We have 9 point defects in crystals that contain selenium and want one whose change in volume per atom is 2.53 %, plus or minus 0.10 %. One candidate at a time, we calculate it with PBE+D3(BJ) in GPAW. We can start from what earlier calculations tell us, namely the distance to the site's neighbours of each candidate:

| candidate | crystal structure | defect | mean distance to neighbours (Å) |
|---|---|---|---|
| W3MoSe3S5 | Cm | Bi-doped, cell of 24 atoms | 2.861 |
| TiSnSe4 | P-3m1 | 25% Bi | 3.285 |
| InSe | R3m | S-doped, cell of 28 atoms | 2.546 |
| Mo4TeSeS6 | P3m1 | P-doped, cell of 36 atoms | 2.430 |
| Ga4Te2SeS | P3m1 | Si-doped, cell of 32 atoms | 2.544 |
| HfSnSeS3 | P3m1 | Br-doped, cell of 24 atoms | 2.777 |
| Ga4TeSe2S | P3m1 | Sb-doped, cell of 32 atoms | 2.651 |
| TiSn3SeS7 | P3m1 | Bi-doped, cell of 36 atoms | 2.709 |
| TiSn3Se4S4 | P3m1 | Sb-doped, cell of 36 atoms | 2.717 |

We can lean on what is known for point defects in crystals that contain selenium. There, those with a larger distance to the site's neighbours have mostly shown a larger change in volume per atom, and this guides the choice.

1. We start with Bi-doped TiSn3SeS7, and its change in volume per atom comes out at 0.82 %.
2. Too low. We go to a larger distance to the site's neighbours and take Bi-doped W3MoSe3S5, whose distance to the site's neighbours is 2.861 Å. That gives 2.53 %.

That meets the target of 2.53 % within the tolerance, so this crystal is the answer. The search took two runs.